Among 10 films that contain lutetium, which one has an ionisation energy of 10.584 eV, within 0.200 eV? To answer this, we calculate the ionisation energy with HSE06@PBE in GPAW 26.7.0, one candidate after another. The structures used here come from an earlier relaxation with PBEsol. For each candidate, the band gap has already been calculated. We collect these values here.

```
candidate        crystal structure    film  band gap (eV)
LuF3(10-10)                  P-3m1  13.4 Å          9.498
Lu2O3(0001)                  P-3m1   5.7 Å          5.310
LuYO3(11-20)                  P3m1   7.2 Å          4.335
KLuF4(11-20)                  R-3m   5.8 Å          8.811
Lu2S3(0001)                   R-3c  12.0 Å          3.300
LaLuY2O6(11-20)               P3m1   7.4 Å          4.272
LaLuO3(11-20)                 P3m1   7.5 Å          4.374
LuPO4(110)                I4_1/amd   9.6 Å          6.530
CsLuS2(11-20)             P6_3/mmc   5.9 Å          2.937
Lu2Si2O7(110)                 C2/m   5.3 Å          5.341
```

The choice is guided by a trend. For films that contain lutetium, those with a larger band gap mostly show a higher ionisation energy.

The search starts with LuYO3(11-20), which gives 5.788 eV. The result lies below the target. We therefore turn to a crystal with a larger band gap: KLuF4(11-20), at 8.811 eV. Its value is 10.546 eV. This is the crystal we were looking for.